Objective: the biaxial strain in the (001) plane at which NbCd (Pmma) has a Fermi velocity of 4.04 ×10⁵ m/s, to within 0.01 ×10⁵ m/s. Method: r2SCAN as implemented in GPAW 26.7.0. Calculations are available only at the following settings: -0.5, 0, +0.5 and +1 %.

The first run, at 0 %, gives 4.07 ×10⁵ m/s. Too high. To determine the trend, a second run is made at -0.5 %, yielding 4.12 ×10⁵ m/s. A straight line through the last two runs reaches the target at about +0.30 %. The nearest available setting, +0.5 %, gives 4.03 ×10⁵ m/s. This agrees with the target within the tolerance. The search ends after three runs.